At which strain along [100] under uniaxial stress does the density of YGa2InO6 (Cm) reach 5.722 g/cm³, within 0.006 g/cm³? This was determined by PBE calculations in VASP. Runs can be carried out at -2.4, -1.2, 0, +1.2 and +2.4 % and at no other settings.

The search begins at 0 %, where the result is 5.705 g/cm³. The result up to this point is too low. Given that stretching a crystal usually lowers its density, the setting -2.4 % is taken next, and it gives 5.768 g/cm³.

From a linear estimate based on the last two runs, about -0.6 % is expected to give the target. The calculation is therefore run at -1.2 % and returns 5.736 g/cm³. Between the adjacent settings -1.2 % and 0 %, the results bracket the target of 5.722 g/cm³, yet both lie outside the tolerance. The best available choice is therefore -1.2 %, which gives 5.736 g/cm³. By linear interpolation, the target corresponds to about -0.7 %.

For reference, the runs are summarised below in the order of their execution.

| strain (%) | density (g/cm³) |
|---|---|
| 0 | 5.705 |
| -2.4 | 5.768 |
| -1.2 | 5.736 |